The task is to find a crystal with a formation energy of -0.890 eV/atom, within 0.080 eV/atom, among 10 crystals that contain bismuth. Each candidate is calculated separately with r2SCAN+D3(BJ) in the unnamed code. The following table gives the mean nearest-neighbour distance of the candidates. The values come from earlier calculations.

```
candidate,structure,mean nearest-neighbour distance (Å)
Hg3BiSbS2Cl8,Cm,2.5355
ScTaBi2Cl2,P2/m,2.6588
LaAl2BiO6,P4_2/mcm,2.0146
BiSbTeSe2,Cm,2.9081
BiSb3Te6,Pm,3.0130
BiSbSe3,C2/m,2.6804
AlBiO3,R3c,1.9544
Bi2TeSe2,Cm,2.9261
BiSbS2I2,Pmn2_1,2.7492
BiSb3Se4S2,Pm,2.7027
```

Earlier work on crystals that contain bismuth shows a common tendency. Those with the larger mean nearest-neighbour distance mostly also have the higher formation energy. The next candidate is chosen with this in mind.

1. For Bi2TeSe2, the first candidate, the calculation yields -0.369 eV/atom.
2. This is too high, so a crystal with a smaller mean nearest-neighbour distance comes next. It is BiSb3Se4S2, with a mean nearest-neighbour distance of 2.7027 Å, and it gives -0.342 eV/atom.
3. With BiSb3Se4S2, the search moves away from the target. The mean nearest-neighbour distance clearly does not account for everything. We proceed nonetheless. Since the value is too high, the next candidate should have a smaller mean nearest-neighbour distance. For Hg3BiSbS2Cl8 (2.5355 Å), the result is -0.897 eV/atom.

This meets the target of -0.890 eV/atom within the tolerance. The crystal sought has been found after three runs.